Among 9 crystals that contain sulfur, the aim is a transverse speed of sound of 2.270 km/s within 0.050 km/s. Candidates are calculated one after another with PET-MAD-S 1.6+D3(BJ) in UPET.

Earlier calculations give the following values of volume per atom for the candidates.

| candidate | structure | volume per atom (Å³) |
|---|---|---|
| ZnCu2SiSeS3 | Cm | 18.33 |
| Cd3Hg2Se2S3 | R3m | 26.61 |
| GaAsS4 | I-4 | 23.40 |
| Al4Cu4TeSe3S4 | P1 | 20.20 |
| Mg2Cd2TeSeS2 | Pm | 26.73 |
| Mg5PbSe3S3 | Cm | 25.75 |
| GeSnTe3S | P1 | 32.52 |
| Hg7Se2S5 | I-4m2 | 26.70 |
| ZnS | P6_222 | 17.44 |

Among crystals that contain sulfur, a larger volume per atom has mostly gone with a lower transverse speed of sound in earlier results, and the search uses this as a guide.

First comes GeSnTe3S, whose transverse speed of sound comes out as 1.562 km/s. Since the result is too low, the next candidate has a smaller volume per atom. Mg2Cd2TeSeS2, with 26.73 Å³, gives 1.955 km/s. The last two results, joined by a straight line, point to a volume per atom of about 22.09 Å³. Taking GaAsS4 (23.40 Å³), the closest remaining, gives 2.303 km/s. At 2.303 km/s, the value for GaAsS4 meets the target of 2.270 km/s, found after three runs.